**A search among films that contain boron for a chosen minimum direct gap**

Among 10 films that contain boron, I wanted to find one with a minimum direct gap of 2.47 eV, allowing 0.08 eV. Rather than calculating all of them, I computed the minimum direct gap with PBEsol in VASP 6.6.1 for one candidate after another. The table below gives the mean nearest-neighbour distance for each candidate, as obtained in earlier calculations.

```
candidate       crystal structure   film  mean nearest-neighbour distance (Å)
GaBN2(11-20)                 P3m1  5.7 Å                               1.5544
BSb(110)              zinc blende  3.7 Å                               2.1880
AlB3As2P2(010)                 Cm  6.8 Å                               2.0250
GaBSbAs(11-20)                R3m  3.8 Å                               2.1561
GaBSb2(11-20)                 R3m  8.0 Å                               2.3517
BSbO4(100)                    I-4  7.2 Å                               1.5261
AlB3N4(11-20)                P3m1  5.4 Å                               1.4716
B3SbAs2(11-20)               P3m1  3.5 Å                               2.0123
AlBPN(11-20)                  R3m  7.9 Å                               1.7085
AlGaB2N4(010)                  Cm  5.7 Å                               1.5844
```

Earlier results for films that contain boron show that those with a larger mean nearest-neighbour distance mostly have a smaller minimum direct gap. I use this to guide the choice of the next candidate. A first calculation, for GaBSbAs(11-20), gives 1.26 eV. This is too low, so I turned to a crystal with a smaller mean nearest-neighbour distance: AlGaB2N4(010), whose mean nearest-neighbour distance is 1.5844 Å. It gives 2.48 eV. That matches the target of 2.47 eV, and the search among the crystals is complete.